Finding the thickness of a film with (101) faces at which GeO2 (rutile) reaches a target electron affinity

For GeO2 (rutile), the thickness of a film with (101) faces giving an electron affinity of 4.37 eV within 0.04 eV is located with r2SCAN calculations in the unnamed code. Computations were restricted to 4.8, 7.3, 9.7 and 12.1 Å.

At 12.1 Å, the first run yields 5.15 eV.

The first run used an extreme setting and gave a value above the target, so only settings on one side remain. The next is 9.7 Å, which gives 5.14 eV.

Continuing in the same direction to 7.3 Å gives 4.72 eV, as the last step was not large enough.

The result moved toward the target without reaching it, so we continue to 4.8 Å, which gives 4.36 eV.

This lies within tolerance, so the search stops after four runs.